The aim is to find the biaxial strain in the (111) plane that brings the density of CrAlCo2 (Heusler) to 7.149 g/cm³, within 0.008 g/cm³. This is done by a sequence of calculations with PBEsol in VASP. The settings open to calculation are restricted to 0, +0.5, +1 and +1.5 %.

The first run, at +1 %, gives 7.196 g/cm³. Because the current result is too high and stretching a crystal usually lowers its density, the search proceeds to +1.5 %. The value found there is 7.144 g/cm³. This is within the tolerance, and the search ends.